## Search over shear strain between [010] and [001] for a target minimum direct gap of TiO2 (Pbca)

A search was made for the shear strain between [010] and [001] that brought the minimum direct gap of TiO2 (Pbca) to 2.861 eV, within 0.009 eV, using calculations with SCAN in VASP 6.6.1. The atomic positions and cell shapes were taken from an earlier relaxation with r2SCAN. Only the settings 0, +2.25, +4.5 and +6.75 % were accessible to the calculations.

The first run, at 0 %, gave 2.682 eV.

Because the opening run sat at an extreme of the range and its result fell short of the target, the search continued from the one side left open. Setting +4.5 % was tried next and yielded 2.764 eV.

The change was in the right direction but insufficient, so the setting was moved on to +6.75 %, which gave 2.862 eV.

This met the target of 2.861 eV within the tolerance, and no further runs were made.

Interpolation between the runs indicated that exactly 2.861 eV would be reached at about +6.73 %.